### Finding the pressure at which Cu3Ag3Sn2 (R3m) reaches a target density

The aim of this numerical experiment is to find the pressure at which the density of Cu3Ag3Sn2 (R3m) reaches 9.806 g/cm³, within 0.020 g/cm³, using PBEsol calculations in VASP. Within the present set of calculations, the setting can take only the values 0, 1.5, 3, 4.5 and 6 GPa, and values in between are not accessible.

A first calculation at 0 GPa gives a value of 9.681 g/cm³. As the current result is too low and pressure raises the density, the search continues on the side this indicates, with 3 GPa. That run gives 9.929 g/cm³. From a straight line through the last two points, the target should lie at about 1.5 GPa. The closest setting that can be used is 1.5 GPa, which yields 9.808 g/cm³. This lies within the tolerance around the target of 9.806 g/cm³, so the search ends here after three runs.